This memo reports a search among 14 crystals of space group Pmm2 that contain antimony for one with a density of 5.07 g/cm³, to within 0.20 g/cm³. Candidates are calculated one after another with PBEsol using Quantum ESPRESSO. Each candidate's mean atomic mass is available beforehand, as listed here.

| candidate | mean atomic mass (u) |
|---|---|
| GaInSbAs | 95.31 |
| Ca3SbP | 54.59 |
| TaCd2SbAs4 | 103.40 |
| Ga5InSb5As | 95.60 |
| ScAl2InSb4 | 87.60 |
| InAg5SnSb | 111.83 |
| Al2In2SbAsP2 | 67.78 |
| AlGa3Sb3N | 76.93 |
| Al3BSb2As2 | 60.64 |
| TaNb2SbC2S2 | 72.08 |
| Al6Sb5P | 66.81 |
| AlGaSbAs | 73.35 |
| In6Sb5P | 110.72 |
| GaBSbAs | 69.30 |

Guided by earlier results for crystals of space group Pmm2 that contain antimony, where a higher mean atomic mass mostly came with a higher density, the search picks candidates accordingly.

A first calculation for TaCd2SbAs4 returns 6.21 g/cm³.

That is too high, so a crystal with a lower mean atomic mass is next: ScAl2InSb4, with a mean atomic mass of 87.60 u. It gives 4.57 g/cm³.

Drawing a straight line through the last two points places the target near a mean atomic mass of 92.42 u. GaInSbAs (95.31 u) is nearest among those left and gives 5.59 g/cm³.

Search status: closed without a match. Based on the results so far and the rule guiding the search, the wanted crystal should have a mean atomic mass between 87.60 u and 95.31 u. None of the untried candidates falls in that range. The closest result was that of ScAl2InSb4, at 4.57 g/cm³.